Identifying a crystal with a specified band gap among crystals that contain fluorine

This section reports on a search among 11 crystals that contain fluorine for one with a band gap of 7.276 eV, with a tolerance of 0.300 eV. Each candidate is calculated in turn with PW91 in GPAW 26.7.0. The geometries were not relaxed in the present calculations. They had been relaxed earlier with PBEsol. The mean atomic mass of each candidate is already known and is listed in the following table.

| candidate | structure | mean atomic mass (u) |
|---|---|---|
| MgZnNF | P-6m2 | 30.7 |
| LuSF | R-3m | 75.3 |
| Sr3PbF8 | C2/m | 51.8 |
| NaLi2F3 | P2_1/m | 15.6 |
| KMgF3 | cubic perovskite | 24.1 |
| LuSeF | R-3m | 91.0 |
| RbMgF3 | cubic perovskite | 33.4 |
| NaMgF3 | cubic perovskite | 20.9 |
| GaF3 | R-3c | 31.7 |
| Cs2CuF6 | Fm-3m | 49.3 |
| Ca2Fe2S2OF2 | I4/mmm | 34.4 |

Among crystals that contain fluorine, earlier results indicate that a higher mean atomic mass mostly goes with a smaller band gap. The selection of candidates is guided accordingly. The first candidate is LuSF, whose band gap comes out as 2.278 eV. Since the value falls short of the target, the next candidate was chosen with a lower mean atomic mass. This is RbMgF3, at 33.4 u, and the result was 7.177 eV. This crystal meets the requirement, and the search is accordingly closed.